Band gap of MgF2 (rutile) as a function of pressure

Target: band gap of MgF2 (rutile) equal to 7.047 eV (tolerance 0.030 eV). Varied: pressure. Method: PBEsol+D3(BJ), GPAW. No runs are provided outside the set 0, 2.5, 5 and 10 GPa.

At 0 GPa, the first calculation yields 6.984 eV. 5 GPa is run second. The first run used an extreme setting and gave too low a value, which leaves only settings on one side. The value for 5 GPa is 7.279 eV.

Between 0 GPa and 5 GPa lies the target. The intermediate setting 2.5 GPa gives 7.136 eV. No setting reaches the target. 0 GPa and 2.5 GPa are neighbouring settings whose results bracket 7.047 eV, but neither lies within the tolerance. The closest is 0 GPa, with 6.984 eV. Linear interpolation between the two results reaches 7.047 eV at about 1.0 GPa.